### Search among crystals of space group R-3m for a target Drude plasma energy

The aim was to find, among 10 crystals of space group R-3m, one whose Drude plasma energy is 3.0 eV to within 0.2 eV. I used r2SCAN in the unnamed code and calculated one candidate at a time.

For each candidate, the Fermi velocity is already known from earlier calculations. I collect these values in the following table.

| candidate | mean Fermi velocity (×10⁵ m/s) |
|---|---|
| InBP2 | 9.5 |
| Sc2SeS | 4.1 |
| LuZrN2 | 8.4 |
| Al2SbP | 8.9 |
| PdIrO2 | 4.2 |
| Sc2GeS | 5.2 |
| Al2PN | 8.3 |
| AuPt | 7.1 |
| IrRu | 7.2 |
| Li | 8.5 |

For crystals of space group R-3m, earlier results indicate that a higher Fermi velocity mostly goes with a higher Drude plasma energy, and I chose the candidates with this in mind.

My first calculation was for LuZrN2. The result is 6.4 eV.

The result lies above the target, so the next candidate was PdIrO2, with a lower Fermi velocity of 4.2 ×10⁵ m/s. Its result is 3.1 eV.

This crystal is the one I was looking for.